**Finding the biaxial strain in the (001) plane that gives FeCo (CsCl type) a target mean nearest-neighbour distance**

Goal: a mean nearest-neighbour distance of 2.486 Å for FeCo (CsCl type), within 0.001 Å, by varying the biaxial strain in the (001) plane. All runs use MEAM in LAMMPS 22 Jul 2025. Runs are possible only at -2, -1, 0, +1 and +2 %.

The first run, at 0 %, gives 2.476 Å. The current value is too low. Since stretching a crystal usually moves its atoms apart, the next run uses +1 %, which gives 2.480 Å.

The last two runs give a linear estimate of about +2.5 %, so the next run is at +2 %, the nearest available setting. It gives 2.486 Å. The result lies within the tolerance of the target, and the search stops after three runs.